Target in-plane stress of Si2GeO6 (C2): scan over biaxial strain in the (010) plane

We searched for the biaxial strain in the (010) plane that brought the in-plane stress of Si2GeO6 (C2) to 0.8 GPa, within 0.2 GPa, using MACE-MPA-0 calculations in MACE 0.3.16. The available settings were -1.6, -0.8, +0.8 and +1.6 %, and no runs were made at other values.

We started at +1.6 %, which gave 1.8 GPa. The result was too high, and it is known that more stretching needs more tensile stress. The search therefore moved to −0.8 %, which gave −0.9 GPa.

The last two runs, joined by a straight line, pointed to about +0.71 %. The next run was therefore made at +0.8 %, the nearest available setting, and gave 0.9 GPa. The value fell within the tolerance around the target of 0.8 GPa, which ended the search.